We ask at which shear strain between [110] and [001] the mean nearest-neighbour distance of ZnAg (P4/mmm) reaches 2.7015 Å, within 0.0030 Å. PBEsol calculations in ABINIT 10.8.3 answer this. Calculations are available only at 0, +1.5, +3 and +4.5 %.

At +4.5 %, the result is 2.6427 Å. The search began at an end of the available settings. That result falls short of the target. The next candidate is +3 %, on the only side left. It yields 2.6620 Å. A straight line through the last two runs reaches the target at about -0.1 %. The nearest available setting is 0 %. It gives 2.7007 Å. This value is close enough to 2.7015 Å. The search is complete after three runs.